Search among crystals of three elements for a crystal with a set maximum zone-centre phonon frequency without LO shift

It is to be found which of 11 crystals of three elements reaches a maximum zone-centre phonon frequency without LO shift of 220 cm⁻¹ to within 20 cm⁻¹. For this, MACE-MPA-0 calculations in MACE 0.3.16 are run on one candidate at a time.

Known values of the mean atomic mass are available for every candidate, as listed here.

| candidate | mean atomic mass (u) |
|---|---|
| LaGaO3 (cubic perovskite) | 51.3 |
| NbNiMo2 (Heusler) | 85.9 |
| HfSnO3 (P4mm) | 69.0 |
| KNaO (half-Heusler) | 26.0 |
| GaInPt4 (P-6m2) | 160.8 |
| ScInO3 (R32) | 41.6 |
| Ti2MnCo (P4/mmm) | 52.4 |
| ZrNiSi2 (P4/mmm) | 51.5 |
| CaLiCu4 (Cmmm) | 50.2 |
| TiCo2Ir (P4/mmm) | 89.5 |
| AlInO3 (I4/mcm) | 38.0 |

In choosing candidates, use is made of earlier results for crystals of three elements, in which a lower maximum zone-centre phonon frequency without LO shift was mostly found where the mean atomic mass was higher.

1. A first calculation was made for HfSnO3, giving 542 cm⁻¹.
2. The last result lies above the target, which points to a crystal with a higher mean atomic mass. GaInPt4, at 160.8 u, produces 207 cm⁻¹.

This is the crystal that was looked for, and no further candidates are examined. In total, two runs were required.